Using VASP with PBEsol, we search for the share of As replaced by P that brings the bulk modulus of InAs (zinc blende) to 56.08 GPa within 0.50 GPa. Calculations are available only at 0, 25, 50, 75 and 100 %.

A first calculation at 25 % yields 57.86 GPa. Too high, but the trend is not yet known. A second run at 50 % yields 59.91 GPa. From a straight line through the last two points, the target lies near 3 %. The run at 0 %, closest to it, yields 55.85 GPa. This is within tolerance of the target, and no further runs are needed.